### Search over share of Si replaced by C for a target longitudinal speed of sound of Si (diamond)

Calculations with PBEsol in Quantum ESPRESSO were used to find at which share of Si replaced by C the longitudinal speed of sound of Si (diamond) came to 8.54 km/s, within 0.50 km/s. Runs were possible only at 0, 62.5, 87.5 and 100 %.

The first calculation was done at 62.5 % and gave 12.86 km/s. The result lay above the target, and a second point was needed to find the direction. At 87.5 % the value was 15.35 km/s. A linear estimate from the last two runs put the target at about 19 %, so the next run was at 0 %, the closest setting available. It gave 8.70 km/s. This met the target within the tolerance. In all, three runs were made.